## A wanted mean nearest-neighbour distance for Mn2GaCoN (P4/mmm): finding the right shear strain between [100] and [001]

Here it is shown how the shear strain between [100] and [001] can be found at which the mean nearest-neighbour distance of Mn2GaCoN (P4/mmm) equals 2.024 Å to within 0.001 Å. Each run is a calculation with PBE in Quantum ESPRESSO. The choice of settings is limited, since a run can be set up only at 0, +2.25, +4.5 and +6.75 %.

At 0 %, the first run gives 2.037 Å.

The search was started at an extreme setting, and the result came out too high. Only one direction is left open. With +2.25 %, the next run yields 2.035 Å.

The last step went in the right direction but not far enough. The next run is therefore made further on, at +4.5 %, and gives 2.029 Å.

A linear estimate from the last two runs puts the target at about +6.4 %. Since the nearest setting that can be used is +6.75 %, the next run is made there. It gives 2.024 Å.

The required accuracy has been reached, and the search is finished with four runs.